## Screening crystals that contain beryllium for a given longitudinal speed of sound

Problem: which of 12 crystals that contain beryllium has a longitudinal speed of sound of 6.53 km/s within 0.10 km/s? The longitudinal speed of sound is calculated one candidate at a time with PBEsol in VASP 6.6.1.

Earlier calculations give the following values of volume per atom for the candidates.

```
candidate   structure  volume per atom (Å³)
Be4Se3O         P-43m                  13.9
Be4SO3          P-43m                   8.6
NaBeBi       P6_3/mmc                  24.2
Be3HgSeS3        P3m1                  17.3
ZnBeS2           P3m1                  16.7
Zn2BeS3          P3m1                  17.6
BeAg2PbS4       I-42m                  21.2
Be4TeS3         P-43m                  16.0
Be2HgS3          P3m1                  17.4
BeHgS2            R3m                  19.3
Be2SiSnAs4        I-4                  20.4
BeCd2SeS2        Imm2                  21.7
```

Among crystals that contain beryllium, a larger volume per atom has in earlier results mostly gone with a lower longitudinal speed of sound. The choice of candidates follows this rule. The first candidate is Be4SO3, with a longitudinal speed of sound of 10.64 km/s. Since the value lies above the target, Be2HgS3 is chosen for its larger volume per atom of 17.4 Å³. It yields 5.07 km/s. A linear estimate gives about 15.1 Å³ for the volume per atom required. Among the candidates not yet calculated, Be4TeS3 is closest at 16.0 Å³. Its result is 6.89 km/s. A straight line through the last two results puts the target at a volume per atom of about 16.3 Å³. Of the crystals left, ZnBeS2 comes nearest, with 16.7 Å³, and gives 6.48 km/s. The tolerance is met, and this crystal is the one looked for. The search took four runs.